My aim in this section is to find the share of Te replaced by S at which SiSbTe3 (R-3) attains a lattice parameter a of 6.9222 Å, to within 0.0400 Å. The calculations were done with rev-vdW-DF2, using Quantum ESPRESSO 7.5. Calculations are available only at the following settings: 0, 33.3, 50, 83.3 and 100 %.

The first run, at 100 %, gives 6.4486 Å. I began at one end of the range of settings, and the result there was too low. All remaining candidates lie on the opposite side, so the second run uses 50 %. It gives 6.8115 Å. A linear estimate from the last two results places the target near 35 %. I therefore ran at 33.3 %, the closest setting available, which gives 6.9448 Å. This lies within the tolerance of the target, so I end the search here, after three runs.